For GeSiC2 (P-4m2), the in-plane stress depends on biaxial strain in the (100) plane. Which value gives -4.91 GPa, within 1.00 GPa? PET-OMat-S+D3(BJ) calculations in UPET 0.3.1 decide. The choice of settings is fixed. Calculations can be done at -2, -1, +1 and +2 %, and at no other values.

First try: +2 %. This gives 9.12 GPa. Our value is too high. Because more stretching needs more tensile stress, the search moves toward -1 %. That run gives -5.06 GPa.

That is close enough to -4.91 GPa. The search stops after two runs. An interpolation between runs suggests exactly -4.91 GPa at roughly -0.97 %.